## Target band gap among crystals that contain magnesium

This search looked among 14 crystals that contain magnesium for one with a band gap of 3.7 eV, within 0.3 eV, calculating one candidate after another with PBE0 in the unnamed code. Relaxation of the structures had been done with PBEsol, ahead of the calculations listed here. For all candidates the mean atomic mass was known in advance:

\begin{tabular}{lrr}
\hline
candidate & structure & mean atomic mass (u) \\
\hline
MgF2 & rutile & 21 \\
Mg2SnO4 & P-3m1 & 33 \\
MgZnTe2 & R3m & 86 \\
Mg2ZnCdO4 & Pmm2 & 36 \\
MgGaInO4 & R3m & 39 \\
MgO & P6\_3/mmc & 20 \\
MgSc2ZrO6 & P4/mmm & 30 \\
Mg2GeO4 & P-3m1 & 26 \\
MgZn3Si4O12 & C2 & 26 \\
Mg2ZnHgS4 & Cm & 55 \\
MgO & rock salt & 20 \\
MgO & wurtzite & 20 \\
MgZnO2 & Cm & 30 \\
MgF2 & fluorite & 21 \\
\hline
\end{tabular}

Among crystals that contain magnesium, earlier results had shown that the band gap was mostly smaller where the mean atomic mass was higher. The candidates were picked with this in mind.

For MgF2 (rutile), the first candidate, the band gap came out as 10.1 eV. Since the value exceeded the target, MgZnTe2, with its higher mean atomic mass of 86 u, was taken next, giving 3.1 eV. The value was below the target. A lower mean atomic mass was needed, and Mg2ZnHgS4, at 55 u, gave 2.9 eV. With Mg2ZnHgS4, the result moved away from the target despite its mean atomic mass. The rule of thumb did not hold here, and the search went on. Since the value fell short of the target, Mg2ZnCdO4, with its lower mean atomic mass of 36 u, was taken next, giving 3.6 eV. This crystal met the target within the tolerance, so the search ended here.